The mean nearest-neighbour distance of MgO (rock salt) was to be brought to 2.068 Å, within 0.004 Å, by choice of the thickness of a film with (110) faces. The runs used PBE in the unnamed code. Only the settings 6, 10.4, 14.9 and 19.3 Å were available for the runs.

At 6 Å, the first run gave 2.009 Å.

After the first run at an extreme setting gave a value that was too low, the search was limited to settings on one side. The result for 10.4 Å was 2.066 Å.

With this the target was reached within the tolerance. The search took two runs in total.